Sought: the strain along [110] under uniaxial stress at which GaP (zinc blende) has a uniaxial stress of -3.126 GPa, within 0.300 GPa. Calculations with r2SCAN in VASP 6.6.1. The available settings are limited to -2, -1, +1 and +2 %.

Run 1 at -1 %: -1.538 GPa. -2 % comes next, because the value is too high and more stretching needs more tensile stress. It yields -3.151 GPa. That matches -3.126 GPa within tolerance, and the search stops here, after two runs.